Target: a volume per atom of 10.63 Å³ for ScGaN2 (P4/mmm), within 0.03 Å³. The setting to vary is the pressure. All runs use PBE in ABINIT. The search is limited to 0, 3, 6 and 12 GPa. Runs cannot be made at any other setting.

The first run is at 0 GPa. It gives 10.80 Å³. The value so far is too high. It is known that pressure lowers the volume per atom. The next setting is therefore 3 GPa. It gives 10.64 Å³. This lies within the tolerance. The search took two runs.